MnNiSi (P6_3/mmc): the pressure required for a prescribed lattice parameter a

To determine at which pressure the lattice parameter a of MnNiSi (P6_3/mmc) comes to 3.8523 Å (within 0.0010 Å), we performed a series of LDA calculations with the unnamed plane-wave code. Runs can be carried out only at 0, 1.5, 3 and 6 GPa, with no intermediate settings.

We began at 0 GPa, which yields 3.8632 Å.

It is known that pressure usually shortens the lattice parameters. As the value reached so far is too high, the search moves to the side this points to, where 1.5 GPa gives 3.8562 Å.

According to a linear estimate from the last two runs, the target is reached at about 2.3 GPa. At 3 GPa, the closest available setting, we find 3.8495 Å.

No available setting reproduces 3.8523 Å within the tolerance. The results for the neighbouring settings 1.5 GPa and 3 GPa enclose the target, and the one for 3 GPa, 3.8495 Å, comes closest. Interpolating linearly between them places the target at about 2.4 GPa.